At which biaxial strain in the (001) plane does SiO2 (rutile) reach a minimum optical phonon frequency of 172.2 cm⁻¹, within 4.0 cm⁻¹? We answer this with PET-OMat-S+D3(BJ) calculations in UPET 0.3.1. The available settings are 0, +0.8, +1.6 and +2.4 %, and runs are limited to these.

We start at +1.6 % and obtain 226.6 cm⁻¹.

That is too high, and one run does not show which way to go, so a second run follows at +0.8 %. It gives 190.4 cm⁻¹.

That moved toward the target without reaching it. Further on, 0 % gives 171.2 cm⁻¹.

The target of 172.2 cm⁻¹ is thus met within the tolerance after three runs.

Each of the runs just described is listed below, in the order in which it was made.

| strain (%) | min. optical phonon at Γ (cm⁻¹) |
|---|---|
| 1.6 | 226.6 |
| 0.8 | 190.4 |
| 0 | 171.2 |